To find the biaxial strain in the (100) plane for which the density of Ta2ZnO6 (P4_2/mnm) equals 8.28 g/cm³ within 0.01 g/cm³, we run a series of r2SCAN calculations in VASP. Runs are only possible at the following settings: 0, +0.5, +1 and +1.5 %.

Our first run is at 0 % and gives 8.38 g/cm³.

So far the value is too high. Since stretching a crystal usually lowers its density, the next run moves to the side that this points to, with +0.5 %, and gives 8.35 g/cm³.

A straight line through the last two runs reaches the target at about +1.67 %. The nearest available setting is +1.5 %, which gives 8.28 g/cm³.

That is within the tolerance, so the search stops here.